This section shows how the pressure needed for a volume per atom of 20.116 Å³ in HfSi3O8 (Fmm2) can be found by calculation. We accept a deviation of 0.060 Å³ and use PET-OMat-S in UPET. The calculations can be carried out only at the following settings: 0, 1.5, 3 and 6 GPa.

We begin at 0 GPa and obtain 20.701 Å³. Our result is too high, and we use what is known to decide the next step. As pressure lowers the volume per atom, the appropriate setting is 3 GPa. With it we obtain 20.120 Å³. This lies within the tolerance, and we stop the search at this point.